### Screening films with (010) faces for a target ionisation energy

Using PBEsol in GPAW 26.7.0, the ionisation energy is calculated for candidates from 13 films with (010) faces in turn until one lies within 0.100 eV of 6.104 eV.

The table lists the band gap of each candidate, taken from earlier calculations.

```
candidate         crystal structure             film  band gap (eV)
Si3Ge2Sn(010)                  Imm2  8.1 Å, H-capped            0.8
Sn2Sb2Te4Se(010)                 Cm           12.2 Å            0.3
ScTaO4(010)                    P2/c           11.4 Å            4.0
SrSnS3(010)                    Pnma            5.8 Å            1.6
LiC(010)                       Immm            9.6 Å            2.8
Sn2Pb3S5(010)                  C2/m           11.7 Å            0.9
GaIn3As4(010)                    Cm            8.5 Å            0.9
ScAlN2(010)                    Pmmn            8.7 Å            1.0
RbYCdAs2(010)                Cmc2_1            7.5 Å            0.5
NbVO5(010)                       Cm            5.6 Å            1.8
ZnCdSe2(010)                     Cm           10.3 Å            1.6
AlGa2In2As5(010)                 Cm            4.1 Å            1.6
MgCd2HgSe4(010)                  Cm            6.4 Å            1.5
```

Among films with (010) faces, a larger band gap has mostly gone with a higher ionisation energy in earlier results. The choice of candidates follows this trend.

ScTaO4(010) is calculated first and gives 7.035 eV. The result is too high, so the next candidate has a smaller band gap: LiC(010), at 2.8 eV. It gives 6.174 eV. With this result the target of 6.104 eV is met, and the search stops after two runs.